## A target mean nearest-neighbour distance among crystals that contain sodium

Target: a mean nearest-neighbour distance of 2.903 Å, within 0.050 Å, among 11 crystals that contain sodium. Each candidate is calculated with PET-OMat-S in UPET 0.3.1, one after the other. The known mean atomic mass of the candidates is as follows.

```
candidate	mean atomic mass (u)
NaGaO2 (R-3m)	31
NaLiV4O8 (F-43m)	26
CsNa2As (Heusler)	63
Na2Bi2SeS3 (Imm2)	80
K4Na2Al2As3P (Cm)	43
NaLiZnS2 (I-4m2)	32
Na3AsS4 (I-43m)	34
NaNdMgHg (F-43m)	98
NaSbN2 (R-3m)	43
Na2H2NCl (Pm)	16
Ba2NaLiBi2 (P-62m)	120
```

Earlier results for crystals that contain sodium show that those with a higher mean atomic mass mostly have a larger mean nearest-neighbour distance. The search uses this to choose the next candidate.

For NaSbN2, the first candidate, the result is 2.268 Å.

The result lies below the target. Next is Na2Bi2SeS3, whose mean atomic mass of 80 u is higher, and the calculation gives 2.836 Å.

The result is too low, so the next candidate has a higher mean atomic mass: NaNdMgHg, with 98 u. It gives 3.260 Å.

The search ends without a match. Based on the results so far and the rule that guided the search, the wanted crystal should have a mean atomic mass between 80 u and 98 u, but none of the untried candidates falls in this range. The closest result came from Na2Bi2SeS3, with 2.836 Å.